## Which of the crystals that contain cadmium has the wanted band gap

Target: band gap equal to 1.05 eV within 0.09 eV, among 10 crystals that contain cadmium. Method WC, code FLEUR MaX-R8.1, one candidate per run. All calculations use structures relaxed previously with PBEsol. Mean atomic mass is available for all candidates beforehand:

| candidate | structure | mean atomic mass (u) |
|---|---|---|
| AlCdSbS4 | I-4 | 55.63 |
| Cd2GeSnO6 | R3 | 51.22 |
| BeCdSeS | R3m | 58.11 |
| ZnCdTeSe | P3m1 | 96.09 |
| Cd3Br2Cl2F2 | Fmmm | 67.33 |
| CdSnSbP | R3m | 95.96 |
| Cd3Cu7Ag2 | P-4m2 | 83.15 |
| RbCdF3 | cubic perovskite | 50.97 |
| InCd3 | Cu3Au type | 113.01 |
| MgZnCd2Se4 | Pm | 78.80 |

Previous results for crystals that contain cadmium say that a higher mean atomic mass mostly means a smaller band gap, at least within this group. The search relies on that.

1. The first run, for Cd3Cu7Ag2, gives 0.00 eV.
2. Too low. Moving to a lower mean atomic mass, I ran BeCdSeS (mean atomic mass 58.11 u) and got 1.82 eV.
3. From a straight-line estimate the target should lie at a mean atomic mass of about 68.70 u. Next is Cd3Br2Cl2F2 (67.33 u), giving 2.13 eV.
4. The result for Cd3Br2Cl2F2 moved away from the target, against the rule of thumb, so mean atomic mass is not the only factor. Since the value is too high, a higher mean atomic mass is needed. MgZnCd2Se4, with 78.80 u, gives 1.02 eV.

This crystal meets the target within the tolerance. Total: four runs.